For Ce2YScO6 (P3m1), the question is which pressure brings the mean nearest-neighbour distance to 2.206 Å, within 0.001 Å. This is answered by calculations with PBEsol in VASP. Runs are limited to 0, 2, 4, 6 and 8 GPa, and no intermediate settings are available.

At 0 GPa, the starting point, the result is 2.230 Å.

So far the value is too high. It is known that pressure usually brings the atoms closer together. The search therefore moves to 4 GPa, which gives 2.218 Å.

A linear estimate from the last two results places the target near 8.0 GPa. We therefore run at 8 GPa, the closest available setting, and obtain 2.206 Å.

This lies within the tolerance, and the search is complete after three runs in total.